Using PBE0 in VASP 6.6.1, we compute the band gap of 12 crystals that contain arsenic one by one until a candidate reaches 2.710 eV within 0.080 eV. We relax all crystal structures with PBE before these calculations.

The following table gives the known mean atomic mass of each candidate.

```
candidate,structure,mean atomic mass (u)
Al4As3P,Amm2,45.5
Ga2SbAs,P3m1,84.0
Al3As2P,I-4m2,43.6
Al5GaAsP5,Pmm2,36.2
Al3AsP2,I-4m2,36.3
Al2Ga3As5,I-4m2,63.8
PbAs2O6,P-31m,50.3
Al2GaInAsP3,Cm,50.8
Al6SbAs2P3,P3m1,43.9
ZnSnAs2,P-4m2,83.5
Ga6SbAsP4,Cm,61.6
Al2Ga7InAs10,Pm,70.3
```

The choice of candidates follows a trend seen in earlier results for crystals that contain arsenic. In these, a higher mean atomic mass usually comes with a smaller band gap. Our first calculation, for Al2Ga3As5, gives 1.991 eV. The result lies below the target, which points to Al2GaInAsP3 with its lower mean atomic mass of 50.8 u. It yields 2.502 eV. A straight line through the last two results puts the target at a mean atomic mass of about 45.5 u. Of the remaining candidates, Al4As3P comes closest (45.5 u) and gives 2.709 eV. This crystal fulfils the criterion, which concludes the search.